The aim was a mean nearest-neighbour distance of 2.3562 Å for Zn3HgS4 (P3m1), with a tolerance of 0.0010 Å, reached by varying the biaxial strain in the (0001) plane. All runs were done in the unnamed code at the r2SCAN level. Runs were available for -2, -1, 0, +1 and +2 %, and only for these.

Starting at 0 %, the calculation returned 2.3531 Å.

It is known that stretching a crystal usually moves its atoms apart. With the value too low, +1 % was chosen next and gave 2.3586 Å. No setting met the tolerance. The target of 2.3562 Å lay between the results for the neighbouring settings 0 % and +1 %, but neither was close enough. The closest was +1 %, with 2.3586 Å, and a straight line between the two results reached the target at about +0.6 %.